Our aim is to find the share of Cd replaced by Al at which Cd4TeSe3 (Pmm2) has a lattice parameter c of 6.147 Å, within 0.020 Å. To this end we carry out a series of r2SCAN calculations in VASP. The only settings at which we can run the calculation are 0, 6.25, 12.5 and 25 %.

The search opens with a run at 0 %, which gives 6.223 Å. The first run was made at one end of the range of settings, and its value came out too high. Only settings on one side of it are left to try, so we turn next to 6.25 %, which gives 6.191 Å. By a linear estimate from the last two runs, the target should lie at about 14.8 %. The run at 12.5 %, the nearest setting available, gives 6.146 Å. This meets the target of 6.147 Å within the tolerance, which brings the search to an end.

All of the runs described above appear in the table below, which keeps them in the order in which they were made.

| share replaced (%) | c (Å) |
|---|---|
| 0 | 6.223 |
| 6.25 | 6.191 |
| 12.5 | 6.146 |